A worked example: screening crystals that contain tin by effective electron mass

Among 13 crystals that contain tin, we look for one whose effective electron mass comes to 0.52 mₑ, allowing 0.02 mₑ either way. We calculate the effective electron mass with SCAN in VASP 6.6.1, one crystal at a time. The crystal structures used here were relaxed beforehand with a different method, r2SCAN. Before we begin, it helps to look at the minimum direct gap of each candidate. The values come from earlier calculations and are shown below.

| candidate | minimum direct gap (eV) |
|---|---|
| Si2GeSnO8 (P3m1) | 3.2 |
| SrTi2SnO6 (Amm2) | 2.4 |
| Si3Sn9O16 (C222) | 1.5 |
| HfSiSn2O8 (C2/m) | 3.1 |
| SnSiO4 (Ima2) | 3.1 |
| BaSnO3 (I4/m) | 2.1 |
| Si5SnN8 (Pm) | 3.6 |
| Cs2SnAs2 (Ibam) | 1.5 |
| HfGe4SnO8 (P2/m) | 2.0 |
| Cd2Ag4GeSnS8 (Pm) | 0.8 |
| HfSn3O8 (Cmmm) | 1.6 |
| Ca2SnO4 (Pbam) | 3.4 |
| Ge3Sn9O16 (C222) | 1.8 |

Earlier results for crystals that contain tin show that those with a larger minimum direct gap mostly have a larger effective electron mass as well. We can use this to guide our choice among the candidates. First we take Ca2SnO4, for which the effective electron mass is 0.38 mₑ. Since the value is too low, a crystal with a larger minimum direct gap is chosen next. This is Si5SnN8, with 3.6 eV, and it gives 0.52 mₑ. We can stop here: this crystal meets the target of 0.52 mₑ.